## Strain normal to the plane of Sr2RuSnO6 (I4/m) as a function of biaxial strain in the (001) plane

For Sr2RuSnO6 (I4/m), the biaxial strain in the (001) plane is to be found at which the strain normal to the plane equals -1.05 % to within 0.20 %. The question is answered by calculations with LDA, using VASP. No settings other than -3, -1.5, +1.5 and +3 % were considered in the calculations.

First, a run at -3 % is performed, giving 2.37 %.

The next run used +1.5 %, which gave -1.00 %. This setting was chosen on the side indicated by physics, since a crystal that is stretched in a plane usually gets thinner across it and the preceding value was too high.

The target -1.05 % is thereby reached within the tolerance, and no further runs were made.